Among 10 crystals of space group P-4m2, I searched for one whose maximum atomic spin moment equals 3.722 μB to within 0.100 μB, using PBEsol calculations in Quantum ESPRESSO, one candidate at a time.

For reference, the candidates and their mean nearest-neighbour distance, known from earlier calculations, are:

| candidate | mean nearest-neighbour distance (Å) |
|---|---|
| MnCoNi3Pt3 | 2.55 |
| MnCoPd3Pt3 | 2.70 |
| La2CoCuSb4 | 2.87 |
| KVCuN2 | 2.13 |
| MnHgTe2 | 2.73 |
| RbVCuN2 | 2.16 |
| Fe3Cu3Sb2 | 2.64 |
| CsVCuN2 | 2.18 |
| Li2CrSe2 | 2.52 |
| TiNbO4 | 1.96 |

For crystals of space group P-4m2, earlier calculations show that the maximum atomic spin moment mostly rises with the mean nearest-neighbour distance: a larger mean nearest-neighbour distance usually comes with a larger maximum atomic spin moment. This guided my choice. For the first candidate, KVCuN2, the calculation gives 0.669 μB. The value is below the target. Moving to a larger mean nearest-neighbour distance, I calculated MnHgTe2, whose mean nearest-neighbour distance is 2.73 Å, and found 4.191 μB. From a linear estimate based on the last two results, the target corresponds to a mean nearest-neighbour distance near 2.65 Å. The closest remaining candidate is Fe3Cu3Sb2, with 2.64 Å. Its result is 2.493 μB. Linearly, the last two results suggest a mean nearest-neighbour distance of roughly 2.71 Å. The nearest remaining candidate, MnCoPd3Pt3 (2.70 Å), gives 3.738 μB. That is within the tolerance of the target, and I stopped the search at this crystal.